Search for the pressure that gives PbTiO3 (P4mm) the wanted mean nearest-neighbour distance

At which pressure does the mean nearest-neighbour distance of PbTiO3 (P4mm) reach 2.0310 Å, within 0.0006 Å? This was determined with LDA calculations in SIESTA. Runs are restricted to 0, 5, 10 and 15 GPa.

A value of 2.0221 Å is obtained in the first run, at 0 GPa. The first run was made at one end of the available range, and its result was too low. Only settings on one side of it therefore remain, and the next run uses 10 GPa, which gives 2.0329 Å. With the target enclosed by the values at 0 GPa and 10 GPa, an intermediate setting, 5 GPa, is chosen, yielding 2.0297 Å. For the neighbouring settings 5 GPa and 10 GPa, the results lie on either side of 2.0310 Å, yet neither is close enough. The search therefore ends without a match. The nearest result, 2.0297 Å, belongs to 5 GPa, and a linear estimate puts the target at about 7.0 GPa.